We have 10 crystals of three elements and want one with an effective electron mass of 0.064 mₑ, give or take 0.010 mₑ. The effective electron mass is calculated with r2SCAN+D3(BJ), using GPAW 26.7.0, for one crystal at a time. The crystal structures were relaxed beforehand with a different method, PBE. The table below lists the band gap of each candidate, taken from earlier calculations.

\begin{tabular}{lrr}
\hline
candidate & structure & band gap (eV) \\
\hline
GaP3O9 & Cc & 5.5 \\
Mg4TeSe3 & P-43m & 2.7 \\
Na2HCl & R-3m & 4.5 \\
GaAlSb2 & P3m1 & 0.6 \\
GaAlP2 & P3m1 & 1.9 \\
KNaO & half-Heusler & 2.1 \\
ZnSiCl6 & R-3 & 2.7 \\
Cs3RbF4 & Cmmm & 5.9 \\
AlInO3 & R3c & 2.9 \\
BaSrF4 & P4/mmm & 7.0 \\
\hline
\end{tabular}

The search is guided by a trend seen in earlier results for crystals of three elements, where a larger band gap mostly goes with a larger effective electron mass. We begin with KNaO, which gives 0.386 mₑ. Since we are above the target, we move to a smaller band gap. The candidate is GaAlSb2 (0.6 eV), and it gives 0.066 mₑ. This result agrees with 0.064 mₑ within the tolerance, and the search ends with this crystal after two runs.